### AlInCdO4 (R3m): setting the volume per atom by pressure

The question is which pressure brings the volume per atom of AlInCdO4 (R3m) to 11.598 Å³, within 0.040 Å³. Calculations with PET-MAD-S 1.6 in UPET 0.3.1 answer it. The available settings are 0, 5, 10 and 15 GPa. No others can be run.

Run one is at 0 GPa. It gives 12.212 Å³. The value so far is too high. It is known that pressure lowers the volume per atom. This points to 5 GPa. The run there gave 11.870 Å³. A straight line through the last two results points to roughly 9.0 GPa. The next run uses 10 GPa, the nearest setting. It yields 11.575 Å³. This is close enough to 11.598 Å³. The search is complete.

For reference, each run from the steps above is listed here in sequence.

| pressure (GPa) | volume per atom (Å³) |
|---|---|
| 0 | 12.212 |
| 5 | 11.870 |
| 10 | 11.575 |